Our aim was to tune the pressure until the lattice parameter c of Ni2Pd7Sn2Sb (P-3m1) came within 0.01 Å of 10.64 Å. All runs were done in UPET with PET-MAD-S 1.6. Only the settings 0, 4, 8 and 12 GPa were possible for the runs.

At 0 GPa, the result is 10.89 Å. Our current value is too high. From physics we expect that pressure usually shortens the lattice parameters. Following that, we chose 4 GPa, and it gave 10.80 Å. The linear estimate from the last two runs is about 11.1 GPa. We used 12 GPa, the nearest available setting, which gives 10.64 Å. This meets the target of 10.64 Å within the tolerance, which ends the search.